Target: volume per atom of ZrCoBi (half-Heusler) equal to 19.3 Å³, tolerance 0.1 Å³. Variable: share of Bi replaced by Sb. Method: PBEsol. Program: VASP. Runs are available only at the following settings: 0, 25, 50, 75 and 100 %.

First run: setting 50 %, result 18.7 Å³. The value is too low, and the direction of change is not yet known. A second run at 25 % gives 19.0 Å³. The target has not yet been reached in the direction of the last step, so the setting is moved further, to 0 %. Result: 19.3 Å³. The search is terminated: the tolerance is satisfied after three runs.